Goal: find among 15 crystals of space group P4/mmm a crystal whose Young's modulus is 291.39 GPa, within 20.00 GPa. Each candidate was calculated separately with PW91 in SIESTA 5.4.2.

From earlier calculations we had the following values of volume per atom for the candidates.

| candidate | volume per atom (Å³) |
|---|---|
| PdIr | 14.7 |
| FeCu | 12.0 |
| Al2NiRh | 12.9 |
| Ba2SnPbO6 | 15.9 |
| LiLaAg2 | 23.1 |
| LuGaIn2 | 22.7 |
| Cd2SeS | 22.4 |
| GaH2F | 12.0 |
| Ba2ZrHfO6 | 15.0 |
| LuIn2Ge | 22.9 |
| InH2F | 15.8 |
| Sr2NbSnO6 | 14.2 |
| TaVC2 | 10.3 |
| TaNbC2 | 11.3 |
| ScInN2 | 12.4 |

Earlier results for crystals of space group P4/mmm showed that those with a larger volume per atom mostly have a lower Young's modulus. This guided the choice of candidates.

A first calculation for LiLaAg2 gave 47.22 GPa.

The result fell short of the target, so we went to Ba2SnPbO6, whose volume per atom of 15.9 Å³ is smaller. It gave 180.86 GPa.

Too low. The next candidate, Al2NiRh, had a smaller volume per atom of 12.9 Å³ and came out at 209.79 GPa.

Since the result was too low, we chose TaVC2, with a smaller volume per atom (10.3 Å³). Its result was 531.52 GPa.

The value was above the target. We moved to a larger volume per atom and took ScInN2 (12.4 Å³), which gave 278.53 GPa.

The result was within the tolerance, and the search ended with this crystal.